The question here is which of 10 crystals of space group P3m1 has a band gap of 0.895 eV, within 0.100 eV. The band gap is calculated with PBE in SIESTA, one candidate at a time. The geometries used here come from an earlier relaxation with r2SCAN.

We already know the mean atomic mass of every candidate, as the table below shows.

| candidate | mean atomic mass (u) |
|---|---|
| ScAlBN3 | 20.8 |
| Nb3VSiC3 | 49.2 |
| Hf3Nb3C4 | 86.2 |
| Sc4InBN6 | 32.5 |
| ScAlN2 | 25.0 |
| Zn2CdSe3 | 80.0 |
| Ru2Mo2P3C | 62.4 |
| NbSiC2 | 36.3 |
| HfNb2CN2 | 67.4 |
| Zn4CdS5 | 53.4 |

Earlier results for crystals of space group P3m1 show that those with a higher mean atomic mass mostly have a smaller band gap. This guides the choice of the next candidate.

Starting with ScAlN2, we obtain 2.834 eV.

This is too high, so we turn to a crystal with a higher mean atomic mass: Ru2Mo2P3C, with 62.4 u. It gives 0.000 eV.

Joining the two most recent results by a straight line, the target should lie at a mean atomic mass of roughly 50.6 u. We therefore try Nb3VSiC3 (49.2 u) and obtain 0.000 eV.

Being below the target, this points to a lower mean atomic mass, so we try Sc4InBN6 at 32.5 u. It yields 0.981 eV.

That settles the search: this crystal is the one that was looked for.